## Search for a target minimum direct gap among crystals of space group P3m1

The aim is to find which of 8 crystals of space group P3m1 has a minimum direct gap of 0.96 eV, within 0.04 eV. The minimum direct gap is calculated with PBE+D3(BJ) in ABINIT 10.8.3, one candidate at a time. Earlier calculations give the mean nearest-neighbour distance of each candidate, as listed in the following table.

| candidate | mean nearest-neighbour distance (Å) |
|---|---|
| Ga4TeSe2S | 2.4661 |
| In4TeSe2S | 2.6797 |
| Ga2TeSe | 2.5128 |
| SiPbN2 | 1.8890 |
| Al4TeSe2S | 2.4715 |
| In4TeSeS2 | 2.6496 |
| CdSiCS | 2.0802 |
| InAlN2 | 1.9563 |

Among crystals of space group P3m1, a larger mean nearest-neighbour distance has mostly gone with a smaller minimum direct gap in earlier results, and the search makes use of this.

The first candidate is In4TeSe2S, whose minimum direct gap comes out as 0.19 eV. The result lies below the target, so the search turns to CdSiCS, whose mean nearest-neighbour distance of 2.0802 Å is smaller. Its calculated value is 0.72 eV. Because the last result is too low, the search moves to a crystal with a smaller mean nearest-neighbour distance, namely SiPbN2 (1.8890 Å). The result is 1.23 eV. Drawing a straight line through the two most recent results points to a mean nearest-neighbour distance near 1.9902 Å. Among the crystals left, InAlN2, at 1.9563 Å, is nearest, and its result is 0.97 eV. Since this result is within the tolerance of the target value, the search among the candidates is complete.